This search finds the strain along [010] under uniaxial stress that brings the transverse strain of Sr2NbRuO6 (C2/m) to 0.6 %, with a tolerance of 0.1 %. All runs were done with PBEsol in VASP 6.6.1. Only the settings -2, -1, +1 and +2 % can be used here, so any value in between has to be judged from these runs.

The first run, at +2 %, gives −0.6 %. The current value is too low, and a crystal that is stretched in one direction usually shrinks across it. This points to −1 % as the next setting. The run gives 0.3 %. A straight line through the last two runs reaches the target at about −2.0 %. The nearest available setting is −2 %, which gives 0.6 %. That result is close enough to the target, and the search ends.